This brief seeks the strain along [0001] under uniaxial stress that brings the density of SrMg2As2 (P-3m1) to 3.76 g/cm³ within 0.01 g/cm³, using PET-OMAD-S in UPET. Only the following settings can be calculated: 0, +1.5, +3 and +4.5 %.

At 0 %, the first result is 3.87 g/cm³. +3 % is chosen next because the value is too high and stretching a crystal usually lowers its density. It gives 3.80 g/cm³. A linear estimate from the last two runs puts the target near +4.7 %. The closest setting available, +4.5 %, gives 3.76 g/cm³. That meets the target of 3.76 g/cm³ within the tolerance, and the search stops after three runs.